The task is to find, among 12 films that contain tin, one with a surface energy of 0.281 J/m² to within 0.040 J/m². I run PET-OMat-S in UPET for one candidate after another. From earlier calculations I already have the mean nearest-neighbour distance for every candidate:

\begin{tabular}{lrrr}
\hline
candidate & crystal structure & film & mean nearest-neighbour distance (Å) \\
\hline
SnPb4TeSe4(010) & R3m & 4.3 Å & 2.856 \\
Na4SnS4(001) & P-42\_1c & 13.9 Å & 2.597 \\
Na2CdSnSe4(010) & C2/m & 9.9 Å & 2.710 \\
GeSn2C(11-20) & R3m & 3.9 Å & 2.237 \\
GeSn(100) & C2/m & 16.1 Å & 2.749 \\
Si6Ge2SnC3(010) & Cm & 10.8 Å & 2.029 \\
MnNi2Sn(110) & Heusler & 8.6 Å & 2.537 \\
GeSnN2(010) & Ima2 & 11.7 Å & 1.942 \\
ZrCo2Sn(110) & Heusler & 4.4 Å & 2.474 \\
Cd2SnTe3(100) & I4/mmm & 6.6 Å & 3.006 \\
ZnNiSn2(10-10) & P-3m1 & 14.4 Å & 2.563 \\
Cu2SnS3(010) & Cc & 5.7 Å & 2.297 \\
\hline
\end{tabular}

In earlier results for films that contain tin, the surface energy mostly went down when the mean nearest-neighbour distance went up. This guides the search.

1. For Na4SnS4(001), the first candidate, the surface energy comes out as 0.339 J/m².
2. That is too high, so I take a crystal with a larger mean nearest-neighbour distance next: Na2CdSnSe4(010), whose mean nearest-neighbour distance is 2.710 Å. It gives 0.274 J/m².

This crystal meets the target, and I end the search.